The task is to find the pressure at which NaMnPO4 (Pnma) has a maximum atomic spin moment of 4.13 μB, to within 0.01 μB. The maximum atomic spin moment is calculated with PBE0 in the unnamed plane-wave code. The geometry of each crystal was taken from a previous relaxation with r2SCAN. Runs are possible at 0, 3, 6, 9 and 12 GPa and at no other setting.

The first run, at 0 GPa, gives 4.22 μB. Next comes 3 GPa, which gives 4.20 μB. It is chosen because the first run, made at the extreme setting, gave a value that was too high, so only settings on the opposite side are left to try. The linear estimate from the last two runs is about 13.5 GPa. The closest setting we can use is 12 GPa, and there the result is 4.13 μB. This is within the tolerance of the target, so the search ends here.